Among 12 crystals that contain beryllium, the aim is to find one with a maximum zone-centre phonon frequency without LO shift of 719.5 cm⁻¹, within 10.0 cm⁻¹. The maximum zone-centre phonon frequency without LO shift is calculated with PBEsol in the unnamed plane-wave code, one candidate at a time. Previous calculations have determined the mean nearest-neighbour distance of all candidates. The table gives these results.

| candidate | structure | mean nearest-neighbour distance (Å) |
|---|---|---|
| MgBeGe2As4 | I-4 | 2.355 |
| ZnBeSe2 | Pmn2_1 | 2.268 |
| Be4CdSe2S3 | R3m | 2.152 |
| ZnBeS2 | R3m | 2.151 |
| Be2Si | antifluorite | 2.277 |
| ZnBeSe2 | Pmc2_1 | 2.277 |
| BeAg2SnS4 | I-4 | 2.245 |
| BeAl2SiN4 | I-42m | 1.796 |
| BeGeAs2 | I-42d | 2.289 |
| Be4CdTe5 | I-4m2 | 2.474 |
| Be4SeS3 | P-43m | 2.117 |
| BeAg2SnSe4 | I-4 | 2.366 |

Among crystals that contain beryllium, a larger mean nearest-neighbour distance mostly goes with a smaller value of the maximum zone-centre phonon frequency without LO shift, according to earlier results. The search uses this relation.

ZnBeSe2 (Pmn2_1) is calculated first. The result is 538.9 cm⁻¹. Too low a value calls for a smaller mean nearest-neighbour distance. The candidate BeAl2SiN4, with 1.796 Å, is calculated next and gives 799.5 cm⁻¹. This result is too high. A crystal with a larger mean nearest-neighbour distance is taken next. This is Be4SeS3, with a mean nearest-neighbour distance of 2.117 Å, and it gives 658.2 cm⁻¹. The search ends without a match. The results so far and the rule that guided the search put the mean nearest-neighbour distance of the wanted crystal between 1.796 Å and 2.117 Å. None of the untried candidates falls in that range. The closest result was that of Be4SeS3, at 658.2 cm⁻¹.